Matching a required band gap within crystals that contain arsenic

Target: band gap of 1.179 eV (tolerance 0.070 eV). Candidates: 11 crystals that contain arsenic. Method: revPBE, FLEUR, one candidate per run. Crystal structures were relaxed with PBEsol before these calculations.

Mean atomic mass is already known for each candidate:

<table>
<tr><th>candidate</th><th>structure</th><th>mean atomic mass (u)</th></tr>
<tr><td>AlAs</td><td>wurtzite</td><td>50.95</td></tr>
<tr><td>AlGaSbAs</td><td>R3m</td><td>73.35</td></tr>
<tr><td>AlInSbAs</td><td>Pmm2</td><td>84.62</td></tr>
<tr><td>AlInAsP</td><td>Pmm2</td><td>61.92</td></tr>
<tr><td>Nb2AsC</td><td>P6_3/mmc</td><td>68.19</td></tr>
<tr><td>DyAs</td><td>rock salt</td><td>118.71</td></tr>
<tr><td>Al2Ga2AsP3</td><td>Amm2</td><td>45.16</td></tr>
<tr><td>Ca6As3BrCl2</td><td>P31m</td><td>51.34</td></tr>
<tr><td>Al3In3SbAs3P2</td><td>P31m</td><td>69.49</td></tr>
<tr><td>OsAs2</td><td>Pnnm</td><td>113.36</td></tr>
<tr><td>In6AsP5</td><td>Cm</td><td>76.56</td></tr>
</table>

Earlier results for crystals that contain arsenic show that those with a higher mean atomic mass mostly have a smaller band gap. This guides the choice of candidates.

1. First calculated: AlInSbAs, with a band gap of 0.309 eV.
2. Since the value is below the target, AlAs is chosen for its lower mean atomic mass (50.95 u). Result: 1.796 eV.
3. Linear estimate from the last two results: mean atomic mass ≈ 64.92 u. Nearest remaining candidate: AlInAsP (61.92 u), result 1.208 eV.

This is the crystal being searched for, and the search ends.